# Adjustment of the band gap of Ga2SeS (P6_3mc) by biaxial strain in the (0001) plane

The question addressed here is what biaxial strain in the (0001) plane gives Ga2SeS (P6_3mc) a band gap of 1.849 eV, within 0.008 eV. It is answered by a sequence of r2SCAN+D4 calculations in VASP 6.6.1. Calculations are available only at the following settings: -1.5, -1, -0.5 and 0 %.

Starting at -1 %, the value obtained is 1.792 eV. The result lies below the target. To establish the direction of the trend, a second run is performed at -0.5 %, with the result 1.742 eV.

The straight line defined by the last two runs meets the target at approximately -1.57 %. The next run is therefore made at -1.5 %, the nearest available setting, giving 1.849 eV. At -1.5 % the result, 1.849 eV, lies within the tolerance of the target, and the search ends after three runs.